# SrCd3F8 (Pm-3m): change in volume per atom against pressure

Question: at which pressure does the change in volume per atom of SrCd3F8 (Pm-3m) reach −6.71 %, within 0.20 %? We answer this with PBEsol calculations in Quantum ESPRESSO 7.5. Only the settings 2, 4, 6 and 8 GPa are available for runs.

The search begins at 4 GPa, with a result of −3.65 %.

The value is above the target. To find the direction, a second run is made at 6 GPa. The result is −5.23 %.

The last two runs suggest, by a straight line, a setting of about 7.9 GPa. The closest we can use is 8 GPa. It gives −6.67 %.

That is close enough to −6.71 %. We stop after three runs.

Here is the full list of runs. The order is the order in which they were made.

| pressure (GPa) | change in volume (%) |
|---|---|
| 4 | −3.65 |
| 6 | −5.23 |
| 8 | −6.67 |